A search was made for the pressure at which the mean nearest-neighbour distance of RbK2BiCl6 (Fm-3m) equals 2.93 Å to within 0.01 Å, using PBEsol as implemented in VASP 6.6.1. Only the settings 0, 1.5, 3 and 4.5 GPa can be examined, as the runs are restricted to these values.

The value obtained at 0 GPa, the starting point, is 2.99 Å. It is known that pressure usually brings the atoms closer together. As the result so far was too high, the search continued with 3 GPa, yielding 2.89 Å. A linear estimate based on the two most recent runs places the target near 1.8 GPa, so the next calculation is made at 1.5 GPa, the closest available setting. It yields 2.93 Å. That result falls within the tolerance, which brought the search to an end.

All runs mentioned in the preceding account are summarized below in their original order.

```
pressure (GPa)  mean nearest-neighbour distance (Å)
0                                              2.99
3                                              2.89
1.5                                            2.93
```